Finding a crystal with a chosen band gap among crystals of three elements

The question is which of 11 crystals of three elements has a band gap of 1.47 eV, within 0.10 eV. I calculate the band gap for one candidate at a time with WC in SIESTA.

I use the known mean atomic mass of each candidate, given in this table:

| candidate | structure | mean atomic mass (u) |
|---|---|---|
| ScTaO4 | I-4m2 | 48.32 |
| ZnSiO3 | R32 | 28.29 |
| InAu2Pd | I-4m2 | 153.79 |
| CoNiRu2 | P2/m | 79.94 |
| MgCdSe2 | P-4m2 | 73.66 |
| YAgO2 | P-6m2 | 57.19 |
| AlFe3C | Pm-3m | 41.31 |
| HfTa2C3 | P-3m1 | 96.07 |
| Sc5In2N7 | R-3m | 39.46 |
| GaInO3 | P6_3/mmc | 46.51 |
| ZnGeN2 | Pna2_1 | 41.51 |

I guide the choice by a trend seen in earlier results for crystals of three elements: those with a higher mean atomic mass mostly have a smaller band gap. I start with HfTa2C3. Its band gap comes out as 0.00 eV. With the result below the target, I go to a lower mean atomic mass and calculate ScTaO4 (48.32 u). It gives 2.63 eV. A straight line through the last two results puts the target at a mean atomic mass of about 69.38 u. Among the remaining candidates, MgCdSe2 comes nearest (73.66 u). It gives 1.51 eV. With this crystal the target is met, and I end the search after three runs.